This memo tracks a search through 11 crystals that contain tungsten for a formation energy of -0.781 eV/atom, within 0.040 eV/atom. Each candidate is run separately with LDA in Quantum ESPRESSO 7.5.

We already have the mean atomic mass for all candidates, as shown in the table.

| candidate | mean atomic mass (u) |
|---|---|
| W2MoSiGe5 (C2) | 95.0 |
| AlCoW (P3_112) | 89.9 |
| ZrHfNb2W2 (Pmma) | 137.2 |
| CoWSi (P3_112) | 90.3 |
| TiTaW2 (Cmm2) | 149.1 |
| TaNbWMo3 (Cmm2) | 124.3 |
| WMoN2 (Cm) | 77.0 |
| HfV2WS8 (P2/m) | 60.1 |
| WMo2 (P-3m1) | 125.2 |
| TiZn6W (P4/mmm) | 78.0 |
| VW2N3 (P-6m2) | 76.8 |

The choice is guided by earlier results for crystals that contain tungsten, where a higher mean atomic mass usually came with a higher formation energy. For the first candidate, ZrHfNb2W2, the formation energy is -0.046 eV/atom. Above target, so on to TiZn6W, where the mean atomic mass is lower (78.0 u). It gives -0.098 eV/atom. That is too high, so we move to a crystal with a lower mean atomic mass: HfV2WS8, at 60.1 u. It gives -1.008 eV/atom. Below target, so on to VW2N3, where the mean atomic mass is higher (76.8 u). It gives -0.923 eV/atom. The result is below target, so a higher mean atomic mass is called for. WMoN2 has 77.0 u and comes out at -0.775 eV/atom. That matches the target of -0.781 eV/atom, and the search ends with this crystal.